The aim is to identify, among 11 crystals of four elements, one with an elastic constant C12 of 134.6 GPa within 4.0 GPa, and to this end the candidates are calculated one at a time with PBEsol in VASP 6.6.1.

For each of the candidates, the mean nearest-neighbour distance is known from previous calculations, as summarised in the table that follows.

| candidate | mean nearest-neighbour distance (Å) |
|---|---|
| MgZrGaRu (F-43m) | 2.7835 |
| NaTiCuN2 (P-4m2) | 2.1100 |
| MgZn2Cd3S6 (P3m1) | 2.4098 |
| ZnCdHgSe3 (P3m1) | 2.5456 |
| Be3HgSe2S2 (P3m1) | 2.1786 |
| GaBiSeO6 (P312) | 1.9004 |
| ZnPb2TeSe2 (I4/mmm) | 2.8046 |
| KLi2AsO4 (I-42m) | 1.9154 |
| HfZn2SiO6 (R3) | 1.8622 |
| BaZrP2O8 (P-3m1) | 1.6954 |
| AlGa3Sb3As (R3m) | 2.5780 |

The choice of candidates is guided by earlier results for crystals of four elements, in which the elastic constant C12 is mostly lower where the mean nearest-neighbour distance is larger.

1. For the first candidate, NaTiCuN2, the result is 103.2 GPa.
2. Because the value is below the target, HfZn2SiO6 is tried next, since its mean nearest-neighbour distance of 1.8622 Å is smaller. It returns 176.9 GPa.
3. The last two results, joined by a straight line, point to a mean nearest-neighbour distance of about 2.0044 Å. The search therefore continues with KLi2AsO4, whose mean nearest-neighbour distance of 1.9154 Å is the closest among those left, and obtains 48.5 GPa.
4. This falls short of the target, and the search therefore turns to a crystal with a smaller mean nearest-neighbour distance, namely GaBiSeO6 (1.9004 Å). Its result is 132.3 GPa.

This is accordingly the crystal that the search set out to find.